# A search through crystals of space group Cm for a wanted maximum zone-centre phonon frequency without LO shift

In this section I try to find which of 15 crystals of space group Cm has a maximum zone-centre phonon frequency without LO shift of 396 cm⁻¹ to within 20 cm⁻¹, calculating the maximum zone-centre phonon frequency without LO shift of one candidate after another with PET-OMAD-S in UPET 0.3.1. The bulk modulus of each candidate is already known from earlier calculations and is listed in the table below.

<table>
<tr><th>candidate</th><th>bulk modulus (GPa)</th></tr>
<tr><td>Sn4Se3S5</td><td>38</td></tr>
<tr><td>Ge2SnS3</td><td>41</td></tr>
<tr><td>Zr2HfN3</td><td>231</td></tr>
<tr><td>Zn2Cd2Te3S</td><td>48</td></tr>
<tr><td>Al2Ga2SbN3</td><td>85</td></tr>
<tr><td>Zn6Se5S</td><td>64</td></tr>
<tr><td>CdHg2S3</td><td>59</td></tr>
<tr><td>Al7Sb4As3</td><td>56</td></tr>
<tr><td>Ge7Pb3C2</td><td>49</td></tr>
<tr><td>Al8Cu4AgIr3</td><td>137</td></tr>
<tr><td>TiWN</td><td>258</td></tr>
<tr><td>Si5Ge3Sn4</td><td>52</td></tr>
<tr><td>Y2GaN3</td><td>129</td></tr>
<tr><td>Si3Ge11</td><td>69</td></tr>
<tr><td>YSc3InN5</td><td>185</td></tr>
</table>

Since earlier results for crystals of space group Cm show that a higher bulk modulus generally comes with a higher maximum zone-centre phonon frequency without LO shift, this was used as a guide in the search.

1. The first candidate is Zn2Cd2Te3S, whose maximum zone-centre phonon frequency without LO shift comes out as 264 cm⁻¹.
2. The value is below the target, so the search moves to a candidate with a higher bulk modulus. This is Si3Ge11, whose bulk modulus is 69 GPa, and it gives 389 cm⁻¹.

As this falls within the allowed deviation from 396 cm⁻¹, this crystal is the one that was sought, and the search stopped here.